**The share of Sb replaced by As at which Li3Sb (P6_3/mmc) reaches a chosen lattice parameter c**

We look for the share of Sb replaced by As that brings the lattice parameter c of Li3Sb (P6_3/mmc) to 7.93 Å, allowing a deviation of 0.03 Å. Each run uses MACE-MPA-0 in MACE. Calculations can only be carried out at the following settings: 0, 33.3, 50, 83.3 and 100 %.

We start at 50 %. The result is 8.11 Å. Too high so far. To learn which way the value moves, we make a second run at 33.3 %, which gives 8.19 Å.

A straight line through the last two runs reaches the target at about 88 %. The nearest available setting is 83.3 %, which gives 7.94 Å. This is within the tolerance of the target, so the search ends here.